Among 9 crystals that contain sulfur, which one has a band gap of 2.33 eV, within 0.09 eV? To answer this, we calculate the band gap with WC in GPAW, one candidate after another.

The table below gives the formation energy of each candidate, taken from earlier calculations.

| candidate | formation energy (eV/atom) |
|---|---|
| Ca2MgS3 (P-3m1) | -1.973 |
| Mg2SeS (R-3m) | -1.391 |
| Cd6SeS5 (P3m1) | -0.619 |
| ScPSe2S2 (C2) | -0.764 |
| ZnCdSeS (P3m1) | -0.658 |
| Pb3TeSeS (P3m1) | -0.473 |
| LiSbS2 (I4_1/amd) | -0.730 |
| ZnBeS2 (P3m1) | -0.930 |
| WS3 (ReO3 type) | -0.050 |

Earlier results suggest a rule that holds for crystals that contain sulfur. Where the formation energy is higher, the band gap is mostly smaller. We follow this rule in choosing candidates.

A first calculation, for LiSbS2, gives a band gap of 0.00 eV.

The value is too low. A lower formation energy is called for, so Ca2MgS3 comes next (-1.973 eV/atom). The result is 2.37 eV.

This is the crystal we were looking for.